Calculations with PBEsol, run in the unnamed code, can tell us at which strain along [1-100] under uniaxial stress the mean nearest-neighbour distance of Co5Pd (P-3m1) comes to 2.4341 Å, within a tolerance of 0.0004 Å. The calculations can only be carried out at a fixed set of settings, namely -2.4, -1.6, -0.8 and 0 %.

At -0.8 %, the starting point, the result is 2.4368 Å.

The value so far is too high. Since stretching a crystal usually moves its atoms apart, the next setting to try is -2.4 %, on the side this points to. It gives 2.4315 Å.

Following a straight line through the latest two runs leads to roughly -1.62 %. At -1.6 %, the closest setting, the value is 2.4341 Å.

That result lies within the tolerance, and the search ends here, after three runs.